At which strain along [010] under uniaxial stress does the transverse strain of Sn3Te2Se (C2/m) reach 0.23 %, within 0.05 %? To answer this I ran calculations with PBEsol in VASP 6.6.1. Please keep in mind that the runs are restricted to -1.6, -0.8, +0.8 and +1.6 %.

At -1.6 %, the first calculation gave 0.51 %. It is known that a crystal that is stretched in one direction usually shrinks across it. As the value was too high, the next run used -0.8 %, and the result was 0.26 %. As this is within the tolerance, no further runs were needed. The search took two runs in total.